Biaxial strain in the (0001) plane needed for a given mean nearest-neighbour distance in In2Ni3Cu (P-6m2)

Calculations with SevenNet-l3i5, run in SevenNet, were used to find the biaxial strain in the (0001) plane that brings the mean nearest-neighbour distance of In2Ni3Cu (P-6m2) to 2.5062 Å, allowing a deviation of 0.0010 Å. For this question the available runs cover -1, -0.5, 0, +0.5 and +1 % only.

At 0 %, the starting point, the calculation yields 2.5178 Å. So far the result is too high. It is known that stretching a crystal usually moves its atoms apart, so −1 % is the natural next step, and it gives 2.5068 Å. With this the result falls inside the tolerance, so no further runs are needed.